Using SevenNet with SevenNet-l3i5+D3(BJ), the workflow calculates the maximum zone-centre phonon frequency without LO shift of 10 crystals of space group R3m one by one until it finds a value of 414 cm⁻¹, within 10 cm⁻¹.

The following table gives the mean nearest-neighbour distance of the candidates, taken from calculations made earlier.

| candidate | mean nearest-neighbour distance (Å) |
|---|---|
| RbLiBrCl | 2.8530 |
| Mg2SbI | 2.7201 |
| ZnInTlO4 | 2.0989 |
| ZnAlTlO4 | 1.9715 |
| MoSeS | 2.4498 |
| In2O3 | 2.1407 |
| InSbTeSe2 | 2.8200 |
| ZnGaTlO4 | 2.0169 |
| HfSiC2 | 1.9731 |
| Ga2CS | 2.0551 |

In earlier results for crystals of space group R3m, crystals whose mean nearest-neighbour distance is larger mostly have a maximum zone-centre phonon frequency without LO shift that is lower, which serves as a guide for the selection.

1. For ZnGaTlO4, the first crystal calculated, the maximum zone-centre phonon frequency without LO shift is 580 cm⁻¹.
2. With the last result too high, MoSeS is chosen next for its larger mean nearest-neighbour distance of 2.4498 Å. Its calculation gives 417 cm⁻¹.

With this value the crystal meets the requirement, and no further candidates need to be calculated.